# Screening crystals that contain aluminium for a target effective electron mass

Which of the 13 crystals that contain aluminium reaches an effective electron mass of 0.328 mₑ, within 0.010 mₑ? To answer this, PBEsol calculations in VASP are run for one candidate at a time.

Earlier calculations give the minimum direct gap of each candidate, as listed below.

| candidate | structure | minimum direct gap (eV) |
|---|---|---|
| RbAlH8N4 | P4/n | 3.24 |
| ScAl2GaN4 | P2/m | 1.77 |
| AlAs | wurtzite | 1.71 |
| GaAlN2 | P-6m2 | 1.87 |
| NaAlCd2Te4 | I-42m | 1.15 |
| AlB2PN2 | I-4m2 | 1.10 |
| Al4Ga2Sb5As | Cm | 0.47 |
| YAlGaN3 | Imm2 | 1.52 |
| Sc3Al3Ga2P8 | Cmm2 | 0.77 |
| LaScAl2O6 | Imm2 | 3.70 |
| AlGa2Sb3 | Imm2 | 0.45 |
| YSc2Al2N5 | R-3m | 1.32 |
| Al2InAs3 | Imm2 | 1.03 |

The choice draws on earlier results for crystals that contain aluminium: those with a larger minimum direct gap mostly show a larger effective electron mass. The search opens with Al4Ga2Sb5As, which gives 0.071 mₑ. Since the result is below the target, the next candidate has a larger minimum direct gap. The choice is AlB2PN2 (1.10 eV), which gives 0.333 mₑ. With this result, the crystal sought has been found.